**A search by volume per atom among crystals that contain copper**

This search goes through 14 crystals that contain copper to find a volume per atom of 17.6 Å³, within 0.3 Å³. We calculate the volume per atom with PBE+U in VASP for one crystal at a time.

For every candidate, we already know the mean atomic mass, listed here:

```
candidate	mean atomic mass (u)
CoNi9Cu2O16 (P-4m2)	35
GdCr2Cu4Ge6 (Cmm2)	73
Ba2CrCu2O5 (Immm)	53
Rb4MnCu3F12 (Amm2)	41
SmV4Cu3O12 (C2/m)	37
Eu2CuHg8 (P4/mmm)	179
LuNiCuO4 (C2/c)	52
GdCu8As2P3 (Pmmn)	65
MnCu2SiO4 (Pc)	34
SrMnCuF7 (C2)	34
Ba3VCuO6 (C2/c)	57
Eu2Cu2PtSi5 (Ibam)	77
Al2CuO4 (spinel)	26
MgVCuF6 (P-31c)	28
```

The choice follows a trend from earlier results for crystals that contain copper: those with a higher mean atomic mass mostly have a larger volume per atom. The first candidate, GdCu8As2P3, gives 15.2 Å³. Since the value is too low, we choose Eu2Cu2PtSi5, with a higher mean atomic mass of 77 u. The calculation gives 17.5 Å³. This value meets the target of 17.6 Å³, so the search has found its crystal.